Hunting for a particular formation energy among crystals that contain copper

Calculations with PBEsol in Quantum ESPRESSO, made one candidate at a time, are used to find which of 8 crystals that contain copper reaches a formation energy of -0.3909 eV/atom, within 0.0200 eV/atom. The table below gives the mean atomic mass, already known, for each of the candidates.

```
candidate,mean atomic mass (u)
NaCu3O2 (R-3m),40.94
Ga2CuIr (Heusler),98.80
CuHg3 (P6_3/mmc),166.33
TaCu3 (Cu3Au type),92.90
MgAl2Cu (Cmcm),35.45
AlCuAsCl (R3m),50.23
CuAuSn2 (Pnnm),124.48
CaCuH3 (cubic perovskite),21.33
```

Among crystals that contain copper, a higher mean atomic mass has usually gone hand in hand with a higher formation energy. That pattern steers the search.

The search opens with MgAl2Cu, and the result is -0.1908 eV/atom. To bring the value down, the next choice has a lower mean atomic mass: CaCuH3, at 21.33 u, giving -0.3880 eV/atom. This is the crystal being sought, so the search ends here.